Among 10 crystals that contain carbon, we look for one whose density comes to 3.218 g/cm³, with a tolerance of 0.200 g/cm³. We compute the density candidate by candidate, using RPBE in SIESTA. The table below lists the known mean atomic mass of each candidate.

```
candidate    structure  mean atomic mass (u)
SiSnPbC           P3m1                  91.5
Cd3SeC            Pmmm                  85.6
Zr5CN4            R-3m                  52.4
SiC        zinc blende                  20.0
SiC          NiAs type                  20.0
SiC               C2/c                  20.0
CO2              I-42d                  14.7
Hf2Ti2C3N         R-3m                  62.8
ZrSi3C4            R3m                  27.9
Pt2BC2          I4/mmm                  85.0
```

Earlier results show a trend for crystals that contain carbon. When their mean atomic mass is higher, their density is mostly higher as well, so I let this guide the choice.

We begin the search with ZrSi3C4. Its density comes out as 3.819 g/cm³. This is above the target, so we pick a crystal with a lower mean atomic mass next: SiC (NiAs type), with a mean atomic mass of 20.0 u. It gives 3.841 g/cm³. The rule of thumb fails for SiC (NiAs type), whose result lies further from the target. Clearly the mean atomic mass does not tell the whole story, and the search goes on. Since the last value is too high, the next candidate is CO2, with a lower mean atomic mass of 14.7 u. We obtain 3.036 g/cm³. We reach the target with CO2, which gives 3.036 g/cm³, after three runs in total.